**Strain along [010] under uniaxial stress and the volume per atom of FePI (Pmn2_1)**

This section determines the strain along [010] under uniaxial stress at which FePI (Pmn2_1) has a volume per atom of 17.37 Å³, within 0.02 Å³, using PBEsol in VASP. Only the following settings are available for the runs: -2, -1, 0, +1 and +2 %.

A first run at +2 % results in 17.56 Å³.

Because stretching a crystal usually gives it more volume, a value that is too high calls for a move toward 0 %. The run there gives 17.38 Å³.

That is close enough to 17.37 Å³, so the search stops after two runs.